We are given 12 crystals that contain sulfur and wish to find one whose minimum direct gap lies within 0.1 eV of 0.7 eV. The minimum direct gap is computed for a single candidate at a time, with HSE06@PBE in GPAW 26.7.0. Before these calculations were made, each structure was relaxed using rev-vdW-DF2.

We start from the following table, which gives the known mean atomic mass of each candidate.

| candidate | structure | mean atomic mass (u) |
|---|---|---|
| WMoS4 | Pmma | 68 |
| Pb8Se7S | Amm2 | 140 |
| Mo4Se7S | Pm | 81 |
| Ge2Sb2S5 | P-3m1 | 61 |
| Ge3SO6 | Cmcm | 35 |
| Sn2S3O12 | R-3 | 31 |
| PdPtS4 | P2_1/c | 72 |
| CdZnS2 | P-6m2 | 60 |
| ZnIn2S4 | P6_3mc | 60 |
| ZrSO | P3m1 | 46 |
| Cd3SO6 | P2_1/m | 47 |
| NbReW2S8 | Pmm2 | 75 |

For crystals that contain sulfur, earlier results indicate that the minimum direct gap is mostly smaller where the mean atomic mass is higher. We let this steer the search.

The search opens with PdPtS4, which gives 1.9 eV. To bring the value down, we move to Mo4Se7S, whose mean atomic mass of 81 u is higher. Its result is 1.5 eV. The result is above the target. The next candidate should have a higher mean atomic mass, and Pb8Se7S, at 140 u, gives 0.7 eV. With this result we have found the crystal sought, and the search ends.